Solution sheet: share of Ag replaced by Pd and the shear modulus of Ag (fcc)

Task: find the share of Ag replaced by Pd at which Ag (fcc) has a shear modulus of 36.4 GPa, within 0.3 GPa. The runs use MACE-MPA-0 in MACE 0.3.16. The choice of setting is limited to 0, 25, 50, 75 and 100 %.

The calculation at 0 % comes first. It gives 26.2 GPa.

The first value was too low, and it came from an end setting. Only one direction is open. The next run uses 25 % and gives 36.3 GPa.

That is close enough. The search took two runs.